Task: find the strain along [1-100] under uniaxial stress that gives SnSe2 (CdI2 type) a volume per atom of 25.706 Å³, within 0.010 Å³. The answer comes from PBE+D3(BJ) calculations done in VASP 6.6.1. The search is limited to the settings -2, -1, 0, +1 and +2 %, since runs are possible there and nowhere else.

The search starts at 0 %. The result is 25.590 Å³.

The current result is too low, and stretching a crystal usually gives it more volume. The search therefore continues with +1 %, which gives 25.674 Å³.

The last step went the right way but not far enough. The next run, further on at +2 %, gives 25.744 Å³.

Both +1 % and +2 % fall outside the tolerance, although the target of 25.706 Å³ lies between their results. They are neighbours, so no setting remains between them. The nearest result is that of +1 %, 25.674 Å³. A straight line through the two results meets the target near +1.5 %.